At what pressure is the lattice parameter a of LiSbO2 (P3m1) equal to 3.852 Å, within 0.002 Å? We answer with PBE+D3 runs in Quantum ESPRESSO. The search is restricted to 0, 1, 2 and 4 GPa, since no other settings can be run.

The first run, at 0 GPa, gives 3.858 Å.
Because pressure usually shortens the lattice parameters, a result that is too high calls for 1 GPa next. It gives 3.847 Å.
The search ends without a match: 0 GPa and 1 GPa are neighbouring settings whose results bracket 3.852 Å, yet both miss the tolerance. Closest is 1 GPa (3.847 Å). Linear interpolation places 3.852 Å at about 0.5 GPa.